Using VASP with r2SCAN, we search for the strain along [110] under uniaxial stress at which the minimum optical phonon frequency of CeO2 (fluorite) comes to 266.19 cm⁻¹ within 0.80 cm⁻¹. The calculations are limited to a fixed set of settings, namely 0, +0.8, +1.6 and +2.4 %.

The first run, at 0 %, gives 270.87 cm⁻¹.

Next came +1.6 %, which gave 260.73 cm⁻¹. It was chosen because the first run, made at the outermost setting, had produced a value that was too high, leaving only the settings on one side.

From a linear estimate based on the last two runs, the target lies at about +0.74 %. Running at +0.8 %, the nearest available setting, yields 265.82 cm⁻¹.

This is close enough to the target of 266.19 cm⁻¹, within the tolerance, and the search ends after three runs.